This part concerns Al2Ga2SiO8 (Cm). Using r2SCAN calculations in VASP, I search for the biaxial strain in the (001) plane at which its minimum direct gap is 4.19 eV, give or take 0.02 eV. Runs are possible only at -0.75, 0, +0.75 and +1.5 %, so the answer has to come from these settings.

At -0.75 % I get 4.25 eV.

Since the first value, taken at one end of the available settings, was too high, the remaining candidates all lie on a single side. Next comes 0 %, and it gives 4.15 eV. I end this search without a setting that fits. The results for the neighbouring settings -0.75 % and 0 % lie on either side of 4.19 eV, yet both fall outside the tolerance. I report 0 % as the closest, with 4.15 eV, and note that a straight line between the two results would reach the target at about -0.30 %.